## Films with (10-10) faces: selection by surface energy

Question: which of 10 films with (10-10) faces has a surface energy of 1.83 J/m², within 0.08 J/m²? The surface energy is calculated with PBEsol in GPAW 26.7.0, one candidate at a time.

Known mean nearest-neighbour distances of the candidates, from earlier calculations:

| candidate | crystal structure | film | mean nearest-neighbour distance (Å) |
|---|---|---|---|
| ZnCu(10-10) | R-3m | 4.5 Å | 2.444 |
| ScAuGe(10-10) | P6_3mc | 14.9 Å | 2.658 |
| SrAs(10-10) | P-62m | 14.3 Å | 2.814 |
| Li2Mg3Au(10-10) | P-3m1 | 8.0 Å | 2.767 |
| TiMoN2(10-10) | P-3m1 | 9.8 Å | 2.077 |
| CsTaTe3(10-10) | P6_3/mmc | 13.8 Å | 2.984 |
| In(10-10) | P6_3/mmc | 5.7 Å | 3.206 |
| CsC8(10-10) | P6/mmm | 12.9 Å | 1.624 |
| BaTaS3(10-10) | P6_3/mmc | 5.9 Å | 2.602 |
| ScAgGe(10-10) | P-62m | 7.9 Å | 2.657 |

Guide: among films with (10-10) faces, earlier results link a larger mean nearest-neighbour distance with a lower surface energy in most cases. First candidate: Li2Mg3Au(10-10), with 0.89 J/m². To raise the result, the next crystal has a smaller mean nearest-neighbour distance: ZnCu(10-10), 2.444 Å, giving 1.32 J/m². Drawing a straight line through the last two results gives a mean nearest-neighbour distance of about 2.061 Å. The closest remaining crystal is TiMoN2(10-10), at 2.077 Å, with 2.24 J/m². All three runs are done, and none gives the wanted crystal. By the search rule and the results, its mean nearest-neighbour distance should be between 2.077 Å and 2.444 Å, but no untried candidate falls there. The closest result was 2.24 J/m², for TiMoN2(10-10).